I want the strain along [1-100] under uniaxial stress at which ZrSnSe2S2 (P3m1) has a density of 4.945 g/cm³, to within 0.005 g/cm³. To find it, I run PET-MAD-S 1.6+D3(BJ) calculations in UPET 0.3.1. For the calculations, I am limited to -2, -1, 0, +1 and +2 %.

My first calculation is at 0 %, and the result is 4.918 g/cm³. The result is too low. I know that stretching a crystal usually lowers its density, so the next setting is -1 %. It gives 4.943 g/cm³. That is close enough to the target of 4.945 g/cm³, and I stop.